To locate the pressure giving a volume per atom of 22.859 Å³ (within 0.200 Å³) for HfSn3Se8 (P-4m2), a series of PBE+D3(BJ) calculations was run in VASP 6.6.1. The grid of settings comprised 0, 2, 4 and 8 GPa only.

Starting at 0 GPa, we obtained 25.958 Å³. The result was too high. It is known that pressure lowers the volume per atom. The search therefore moved to 2 GPa, and this run gave 24.939 Å³.

A straight line through the last two runs reached the target at about 6.1 GPa. The nearest available setting was 8 GPa, which gave 22.951 Å³. The result met the target of 22.859 Å³ within the tolerance, so no further runs were made.